Among 10 crystals of four elements, we are looking for one whose band gap is 0.8 eV, to within 0.1 eV. Each candidate is calculated in turn with RPBE in SIESTA. The structures used here come from an earlier relaxation with PBEsol. Here is the mean atomic mass of each candidate, known before the search begins.

| candidate | structure | mean atomic mass (u) |
|---|---|---|
| CdHgTeSe | R3m | 129.89 |
| Hf2TiVO8 | P2 | 48.65 |
| AlGaIn4Sb6 | P3m1 | 107.21 |
| Y6AlInN8 | C2/m | 49.21 |
| AlGa2InS6 | R3 | 47.36 |
| Li2NbBiO6 | R3 | 41.18 |
| Sr2FeBiO6 | Fm-3m | 53.61 |
| Ba2CdHgO4 | P4/mmm | 81.46 |
| YAl2GaO6 | Cm | 30.86 |
| Al2GaBiO6 | Pm | 42.87 |

Earlier results show that, for crystals of four elements, the band gap is mostly smaller where the mean atomic mass is higher. This is the rule we use to pick candidates. Our first calculation is for AlGa2InS6, with a result of 1.3 eV. Too high. The next candidate should have a higher mean atomic mass, so we pick Sr2FeBiO6, with 53.61 u, and get 0.0 eV. A straight line through the last two results puts the target at a mean atomic mass of about 49.76 u. Of the candidates left, Y6AlInN8 comes nearest (49.21 u), and it gives 0.7 eV. So this crystal is the one we were searching for, and we can stop here.